Here is how I found the strain along [110] under uniaxial stress at which NbCo2Pt (P4/mmm) has a transverse strain of -0.253 %, to within 0.050 %. All runs were done with PET-OMat-S in UPET. I should add that I can only run the calculations at -2, -1, +1 and +2 % and at nothing in between.

At -1 %, the first calculation came out at 0.268 %.

Since the value was too high and a crystal that is stretched in one direction usually shrinks across it, the sensible next step was +1 %. It gave -0.265 %.

Since this lies within the tolerance, the search was complete after two runs.